At which biaxial strain in the (001) plane does the density of TiWO4 (I-4m2) come to 7.66 g/cm³, within 0.01 g/cm³? We run r2SCAN calculations in GPAW to find out. At present the workflow accepts just the settings -2.25, -1.5, -0.75 and 0 %.

The first result is 7.57 g/cm³, at -0.75 %.

The current value is too low, and stretching a crystal usually lowers its density. The next run therefore uses -1.5 % and returns 7.66 g/cm³.

This lies within the tolerance, and the search closes after two runs.